**Finding a set mean nearest-neighbour distance among crystals of space group C2/m**

The question is which of 11 crystals of space group C2/m reaches a mean nearest-neighbour distance of 2.22 Å, within 0.04 Å. Each candidate is calculated in turn, with r2SCAN in VASP. The table gives the known mean atomic mass of each candidate.

```
candidate   mean atomic mass (u)
Mg3SbAs                     53.9
ZnPb4Te5                   153.2
Ti5TlS8                     50.0
Y5Al3N8                     39.8
Ba2CuAg3O4                  72.6
Ga4GeO8                     36.9
NbWGe4                      94.5
Sc2C3N6                     19.1
YScGaN3                     40.9
LuScSi2O7                   35.3
LiInO                       45.9
```

Earlier data on crystals of space group C2/m: mean atomic mass and mean nearest-neighbour distance mostly rise together. So a higher mean atomic mass points to a larger mean nearest-neighbour distance. This guides the selection. The first candidate, Ti5TlS8, gives 2.49 Å. The last result is too high, so the search moves to a lower mean atomic mass. LuScSi2O7 (35.3 u) gives 1.72 Å. A linear estimate places the target near a mean atomic mass of 44.8 u. The next candidate is LiInO (45.9 u), the closest of those remaining, with a result of 2.02 Å. Result: no match found. The target was 2.22 Å. The search rule and the completed runs place the expected mean atomic mass between 45.9 u and 50.0 u. None of the remaining candidates falls in that interval. Closest value: 2.02 Å, for LiInO.